Sought: the pressure at which the volume per atom of SnTe (rock salt) reaches 24.29 Å³, within 0.40 Å³. This is answered by calculations with PBE in the unnamed code. Calculations are possible at 0, 2.1, 15 and 22.5 GPa and at no other setting.

The first run is made at 0 GPa. Result: 32.91 Å³. The value so far is too high. Since pressure lowers the volume per atom, 15 GPa was run next. It gave 26.28 Å³. The last two runs, joined by a straight line, point to about 19.5 GPa. At 22.5 GPa, the nearest available, 24.55 Å³ is obtained. This result lies within the tolerance, so no further runs are needed. Total: three runs.